Calculations with PBE, performed in GPAW 26.7.0, are used to find the biaxial strain in its plane at which PbPS3 (single layer) has a mean nearest-neighbour distance of 2.245 Å, allowing a deviation of 0.001 Å. Calculations are available only at the settings 0, +1, +2 and +4 %.

A first calculation at +1 % gives a value of 2.250 Å.
At this stage the value was too high. It is known that stretching a crystal usually moves its atoms apart. The search therefore turned to 0 %, and the result was 2.245 Å.
That result is within the tolerance, and the search is complete after two runs.